The aim is to find the thickness of a film with (010) faces at which the work function of Ta3CN2 (Amm2) reaches 4.544 eV, within 0.001 eV. This is determined by calculations with LDA in SIESTA. Prior to these calculations, the structures were relaxed with PBE. Runs can be performed at 4.6, 9.2, 13.8 and 18.5 Å, and at no other setting.

Run 1 is made at 4.6 Å and gives 4.370 eV. The first run used the extreme setting at one end of the available range, and its value was already too low. Only settings on one side of it could therefore raise the value, and the next run used 9.2 Å, which gave 4.524 eV. The last step went in the right direction but not far enough. The next run, further on at 13.8 Å, gives 4.544 eV. This lies within the tolerance of the target value, and the search ends here.